The formation energy of crystals that contain germanium: looking for a match

Calculations with rev-vdW-DF2 in VASP are used to identify which of 11 crystals that contain germanium reaches a formation energy of -1.934 eV/atom, within 0.100 eV/atom. The candidates are treated one at a time. The table below gives the known mean atomic mass of every candidate.

```
candidate   structure  mean atomic mass (u)
CuGeO2             Cm                  42.0
ZnGe2SnO4          Cm                  49.2
GePb3C2        P6_3mc                 119.7
SiGeSn2           R3m                  84.5
GeSnPb2C2        P3m1                 105.0
GePbO2         Cmc2_1                  78.0
HgGe2SnTe5       P3m1                 122.5
In2GeTe4         R-3m                 116.1
GeSnBi2Se5        R3m                 111.6
WSiGe2O8           P3                  40.4
MgGe2SnO4          Cm                  44.0
```

In crystals that contain germanium, as earlier calculations show, a higher mean atomic mass mostly coincides with a higher formation energy. The search takes this tendency as its guide.

Calculated first, MgGe2SnO4 has a formation energy of -1.546 eV/atom. Since the value is too high, the next candidate should have a lower mean atomic mass. WSiGe2O8, with 40.4 u, gives -1.966 eV/atom. The result identifies this crystal as the one sought, which concludes the search.